Calculations with PBE in VASP 6.6.1 were used to find which of 10 films that contain aluminium has an ionisation energy of 5.10 eV, within 0.02 eV. We calculated one candidate at a time. The table below lists the band gap of each candidate, taken from earlier calculations.

```
candidate          crystal structure    film  band gap (eV)
InAlN2(110)                    I-42d   8.4 Å            0.8
Al4InSb5(11-20)                  R3m   8.9 Å            0.8
Al2InN3(11-20)                  P3m1   9.8 Å            1.1
AlGa3SbAs3(11-20)               P3m1   8.3 Å            1.1
AlGa2As3(100)                   Imm2  10.2 Å            0.8
GaAlAs2(100)                      C2  20.3 Å            1.0
AlGaIn3Sb3N2(010)                 Cm   4.0 Å            1.5
AlAs(11-20)                 wurtzite  12.1 Å            1.6
Al4AsP3(010)                      Cm   3.9 Å            2.2
Al2Ga2AsP3(010)                   Cm   7.8 Å            1.7
```

Earlier results for films that contain aluminium show that those with a larger band gap mostly have a higher ionisation energy. This trend guides the choice of candidates. The first candidate was Al2InN3(11-20), with an ionisation energy of 5.21 eV. The value was too high. The next candidate, GaAlAs2(100), has a smaller band gap of 1.0 eV, and it gave 5.11 eV. It is therefore the crystal that was looked for. The search required two runs.